Here we search for the thickness of a film with (001) faces that gives NbC (rock salt) a work function of 3.521 eV, within 0.009 eV, using r2SCAN in GPAW 26.7.0. The crystal structures were relaxed beforehand with another method, PBE. Keep in mind that runs can be done at 6.7, 9, 11.2 and 13.4 Å and nowhere in between.

The search begins at 13.4 Å, which gives 3.672 eV. The first result, taken at an end of the range, was too high. That leaves settings on one side only, so we go on with 11.2 Å, which yields 3.644 eV.

The result moved toward the target but did not reach it. Going further, to 6.7 Å, gives 3.493 eV. The results at 6.7 Å and 11.2 Å bracket the target. A run at 9 Å, between the two, gives 3.517 eV. This meets the target within the tolerance, and the search ends.